Among 9 crystals of space group I-42d that contain nitrogen, we look for one with an entropy at 298 K of 17 J/(K·mol of atoms) within 1 J/(K·mol of atoms). PET-OMAD-S calculations in UPET handle one candidate after the other. The table below lists the mean atomic mass of each candidate, which is already known.

\begin{tabular}{lr}
\hline
candidate & mean atomic mass (u) \\
\hline
InAlN2 & 42.45 \\
GaAlN2 & 31.18 \\
NaPN2 & 20.49 \\
CuPN2 & 30.63 \\
LiPN2 & 16.48 \\
GaInN2 & 53.14 \\
TiAlN2 & 25.72 \\
MgGeN2 & 31.24 \\
ScInN2 & 46.95 \\
\hline
\end{tabular}

In earlier results, crystals of space group I-42d that contain nitrogen whose mean atomic mass is higher mostly show an entropy at 298 K that is higher. The choice of candidates relies on this.

1. For LiPN2, the first candidate, the calculation yields 10 J/(K·mol of atoms).
2. Too low, so we choose InAlN2, whose mean atomic mass is higher at 42.45 u. Its result is 17 J/(K·mol of atoms).

The result falls within the tolerance of the target, so this crystal is the one sought, found after two runs.